At which biaxial strain in the (001) plane does the band gap of Mg2C3 (Pnnm) reach 1.957 eV, within 0.020 eV? Runs with PBEsol in VASP 6.6.1 answer this. Runs are restricted to -3.6, -2.4, -1.2 and 0 %, and the search is confined to these settings.

The first run, at 0 %, gives 1.571 eV. The search began at the limit of the available settings, and the result there was too low. With only one direction left open, the next run took -1.2 % and returned 1.708 eV. The last two runs, joined by a straight line, point to about -3.4 %. At -3.6 %, the nearest available setting, the result is 1.958 eV. Since the result is within the tolerance, the search ends.